## Setting the in-plane stress of Al5Ni2Cu2Ir (Cm) by varying the biaxial strain in the (001) plane

Which biaxial strain in the (001) plane gives Al5Ni2Cu2Ir (Cm) an in-plane stress of −5.982 GPa, allowing 0.500 GPa? The answer comes from calculations with PBE, run in VASP. Runs can only be done at -2, -1, +1 and +2 %. Nothing in between is available.

A first run at +1 % gives a value of 2.571 GPa.
So far the result is too high. It is known that more stretching needs more tensile stress. This points to −2 % as the next setting, and it gives −5.771 GPa.
That is close enough to the target of −5.982 GPa, so the search stops here after two runs.